Goal: find the strain along [0001] under uniaxial stress that gives Sn2PbSe3 (P-3m1) a mean nearest-neighbour distance of 3.0409 Å, to within 0.0005 Å. Each run is a SevenNet-l3i5 calculation in SevenNet 0.13.0. The available settings are -4.5, -3, -1.5 and 0 %. No other settings can be run.

Starting at 0 % yields 3.0475 Å.

Because stretching a crystal usually moves its atoms apart, a result that is too high calls for a move toward -1.5 %. That run gives 3.0440 Å.

From the last two runs, a straight line hits the target at roughly -2.8 %. At -3 %, the closest setting, the result is 3.0408 Å.

The result meets the tolerance. We stop here.

All runs described above are listed here in order.

| strain (%) | mean nearest-neighbour distance (Å) |
|---|---|
| 0 | 3.0475 |
| -1.5 | 3.0440 |
| -3 | 3.0408 |